Calculations with PBE in GPAW determine the biaxial strain in the (001) plane at which the volume per atom of WMo2Si6 (C222) comes to 13.452 Å³, within 0.060 Å³. The accessible settings are limited to -4.5, -3, -1.5 and 0 %.

The search begins at 0 %, giving 13.597 Å³.

The value so far is too high. Since stretching a crystal usually gives it more volume, the next setting is -1.5 %, which gives 13.320 Å³. Between the neighbouring settings -1.5 % and 0 %, the results pass the target 13.452 Å³ without either coming within the tolerance. Setting -1.5 % comes closest, with 13.320 Å³. By linear interpolation the target would be reached at about -0.8 %.